### Locating a wanted transverse speed of sound among crystals that contain lead

The task in this entry is to find, among 17 crystals that contain lead, one whose transverse speed of sound is 1.81 km/s within 0.10 km/s. Each candidate is calculated separately with r2SCAN in VASP.

The following table collects the volumes per atom of the candidates, taken from earlier calculations.

```
candidate  structure  volume per atom (Å³)
BaPbO3          Imma                 15.85
Ti2SnPbO6       I4mm                 13.29
SnPb2S3        P-3m1                 25.97
SnPb3Se4        Cmmm                 28.97
SnPb2Se3       P-3m1                 28.76
PbO2            Pbcn                 13.77
CsPbI3          Pnma                 46.62
AuPb       NiAs type                 25.55
ZrTiPb2O6     P4/mmm                 13.37
CaGe2PbO6      Fm-3m                 10.94
Pb6SeS5        P-3m1                 27.11
Ba2TiPbO6      Fm-3m                 14.18
Si5Pb           P3m1                 22.87
Pb4TeSe2S       Pmmm                 29.91
SnPbO3           R-3                 17.18
PbSb2O6        P-31m                 14.71
Pb3SeS2        P-3m1                 27.57
```

I choose candidates with the help of earlier results for crystals that contain lead: in these, the volume per atom and the transverse speed of sound mostly move in opposite directions, so a larger volume per atom points to a lower transverse speed of sound. A first calculation, for PbO2, gives a transverse speed of sound of 2.18 km/s. That is too high, so I turn to a crystal with a larger volume per atom: SnPbO3, whose volume per atom is 17.18 Å³. It gives 1.78 km/s. This is the crystal I was looking for.